The task: find one of 12 crystals of space group I-4 whose density is 5.5 g/cm³, within 0.1 g/cm³. We calculate candidates one by one with PBEsol in SIESTA. The table gives the known mean atomic mass of each candidate.

| candidate | mean atomic mass (u) |
|---|---|
| Cu2ZnSnS4 | 54.9 |
| Lu4GeSnTe2 | 143.3 |
| Ga2CuAgSe4 | 78.3 |
| Zr2HfTiO8 | 44.7 |
| ZnHg4Te4Se | 145.7 |
| ZnGaInTe4 | 108.6 |
| ZnCu2GeSe4 | 72.6 |
| LiGaSiSe4 | 60.1 |
| Ca2TiGeN4 | 32.1 |
| Cu2ZnSnSe4 | 78.4 |
| ScPS4 | 34.0 |
| Ca2SiSnP4 | 43.9 |

Earlier data on crystals of space group I-4 show a trend. Those with a higher mean atomic mass mostly also have a higher density. We let this trend guide the search.

1. Candidate one is Cu2ZnSnS4. The calculation gives 4.7 g/cm³.
2. The result lies below the target. The next candidate needs a higher mean atomic mass. We take Ga2CuAgSe4 (78.3 u) and get 5.5 g/cm³.

That matches the target of 5.5 g/cm³, and we stop here after two runs.